Calculations with PBEsol in VASP 6.6.1 are used to determine the biaxial strain in the (0001) plane at which the mean nearest-neighbour distance of ScGaBi2O6 (R-3) equals 2.0631 Å, within 0.0020 Å. The settings at which a calculation may be performed are restricted to -3, -2, -1 and 0 %.

The first run, at 0 %, gives 2.0830 Å. It is known that stretching a crystal usually moves its atoms apart. With the current value too high, the setting is therefore moved to -1 %, and 2.0756 Å is obtained.

From a linear estimate based on the last two results, the target should be reached near -2.7 %. The run is therefore made at -3 %, the closest setting available, and 2.0523 Å is obtained. If the last two points are joined by a straight line, the target is met at roughly -2.1 %. At -2 %, the nearest setting that can be used, the result is 2.0639 Å. The target of 2.0631 Å is thus met within the tolerance, and the search is complete after four runs.

All runs described above are listed below in the order in which they were carried out.

```
strain (%)  mean nearest-neighbour distance (Å)
0                                        2.0830
-1                                       2.0756
-3                                       2.0523
-2                                       2.0639
```